At which biaxial strain in the (001) plane does the mean nearest-neighbour distance of GaP (zinc blende) come to 2.3715 Å, within 0.0010 Å? Calculations with rSCAN in GPAW answer this. Calculations can be run only at the following settings: -0.75, 0, +0.75 and +1.5 %.

We start at −0.75 %, which gives 2.3655 Å. The value so far is too low. Since stretching a crystal usually moves its atoms apart, the next run moves to +0.75 %, which gives 2.3785 Å. Drawing a straight line through the last two results gives about −0.06 % for the target. The closest setting that can be run is 0 %. It gives 2.3720 Å. This meets the tolerance, and no further runs are needed.